## Search over biaxial strain in the (001) plane for a target minimum direct gap in HfTiO4 (C2)

At which biaxial strain in the (001) plane does the minimum direct gap of HfTiO4 (C2) come to 4.497 eV, within 0.010 eV? This is determined by calculations with B3LYP in VASP. Relaxation of the structures had been done separately with PBEsol. Only -2, -1, 0, +1 and +2 % are available as settings for the runs.

At 0 %, the first calculation yields 4.627 eV.

Too high. With one point the trend is unknown, so +2 % is tried next, giving 4.894 eV.

A straight line through the last two runs reaches the target at about -1.0 %. The nearest available setting, -1 %, gives 4.497 eV.

This is within tolerance of the target, and the search ends.